To find a band gap of 1.275 eV, within 0.050 eV, among 13 films that contain bismuth, we calculate the band gap of single candidates in turn, with r2SCAN in the unnamed code. Earlier calculations give the following values of mean nearest-neighbour distance for the candidates.

| candidate | crystal structure | film | mean nearest-neighbour distance (Å) |
|---|---|---|---|
| LaBiO4(001) | C2/c | 6.2 Å | 2.13 |
| AlGaBiAs(11-20) | R3m | 12.6 Å | 2.53 |
| YBi(110) | rock salt | 8.8 Å | 3.09 |
| Ti2TaBi(110) | P4/mmm | 7.4 Å | 2.79 |
| BaAgBi(11-20) | P6_3/mmc | 4.9 Å | 2.98 |
| GaIn4Bi3As2(100) | I-4m2 | 9.2 Å | 2.73 |
| Bi2SeO6(110) | Ccce | 5.3 Å | 1.86 |
| Na3BiO4(100) | I-42m | 10.5 Å | 2.08 |
| Sc2BiP(11-20) | P6_3/mmc | 7.6 Å | 2.66 |
| Pt2Bi3Sb(0001) | R-3 | 7.9 Å | 2.83 |
| Zr6GeBi2(10-10) | P-62m | 6.6 Å | 2.82 |
| ZrCoBi(110) | half-Heusler | 11.0 Å | 2.57 |
| GeBi2(11-20) | – | 14 Å, Ge at the surface | 2.76 |

A useful guide comes from earlier results for films that contain bismuth. Those with a larger mean nearest-neighbour distance mostly have a smaller band gap, so we pick candidates with this in mind. Our first candidate, BaAgBi(11-20), has a band gap of 1.012 eV. The value lies below the target. Moving to a smaller mean nearest-neighbour distance, we calculate Zr6GeBi2(10-10), whose mean nearest-neighbour distance is 2.82 Å, and get 0.000 eV. The value for Zr6GeBi2(10-10) lies further from the target, which the rule of thumb did not predict. So the mean nearest-neighbour distance is not all that matters, and we go on. We fall short of the target, so the next candidate is ZrCoBi(110), with a smaller mean nearest-neighbour distance of 2.57 Å. Its result is 0.248 eV. The result is below the target. We therefore try Na3BiO4(100), with a smaller mean nearest-neighbour distance of 2.08 Å, and obtain 1.300 eV. This value is within the tolerance, so this crystal is the one we wanted.